The question in this section is which of 16 crystals of space group R-3m that contain tungsten has a mean nearest-neighbour distance of 2.64 Å, to within 0.03 Å. The mean nearest-neighbour distance was calculated one candidate at a time with PBEsol in the unnamed plane-wave code. The following table lists the known mean atomic mass of each candidate.

```
candidate,mean atomic mass (u)
Zr4WSi5,68.9
TiW4,156.6
NiW,121.3
Nb4W3,131.9
WB2,68.5
Cs2WBr3Cl3,88.4
TiW2B6,53.4
WB3,54.1
W2SiC,101.9
Nb2W3,147.5
RuW,142.5
CoIr3W2,167.2
Co3IrW2,122.8
W4Mo,166.3
Re2W3,184.8
NaWO2,59.7
```

The choice of candidates was guided by earlier results for crystals of space group R-3m that contain tungsten, in which a higher mean atomic mass is mostly accompanied by a larger mean nearest-neighbour distance.

For the first candidate, W4Mo, the mean nearest-neighbour distance is 2.73 Å. The value is above the target, so the next candidate has a lower mean atomic mass. This is TiW4 (156.6 u), which gives 2.70 Å. A linear estimate based on the last two results suggests a mean atomic mass of about 137.2 u. Of the remaining crystals, Nb4W3 (131.9 u) lies nearest to this, and its result is 2.73 Å. The rule of thumb does not work for Nb4W3, whose result moved away from the target. The mean atomic mass is evidently not the whole story, and the search goes on. Since the result is too high, I moved to NiW, whose mean atomic mass is lower at 121.3 u, and this gives 2.65 Å. This is within the tolerance, so this crystal is the one that was being looked for.